Calculations with PBEsol in VASP are used to determine the pressure at which GeSiC2 (P3m1) has a density of 4.841 g/cm³, to within 0.009 g/cm³. It should be kept in mind that the calculations were restricted to 0, 2, 4 and 8 GPa.

The first run, at 4 GPa, gives 4.753 g/cm³. The current value is too low, and the physics offers a clear guide here: pressure raises the density. Following this, the search turns to 8 GPa, where the value is 4.837 g/cm³. That result is close enough to the target, so no further runs are needed. In total the search took two runs.